For V3Ni8Mo (C2/m), the shear strain between [001] and [010] is sought at which the mean nearest-neighbour distance equals 2.4636 Å within 0.0010 Å. The search uses PBEsol as implemented in VASP. Only the settings 0, +1.2, +2.4 and +3.6 % are available for these runs.

The search begins at 0 %, where the value is 2.4884 Å. The first run was made at one end of the range of settings, and its value came out too high. Only settings on one side of it therefore remain, so +2.4 % was run next, giving 2.4741 Å. Fitting a straight line to the last two results puts the target at roughly +4.2 %. The closest setting that can be used is +3.6 %, and it gives 2.4637 Å. This falls within tolerance, so the search is complete after three runs.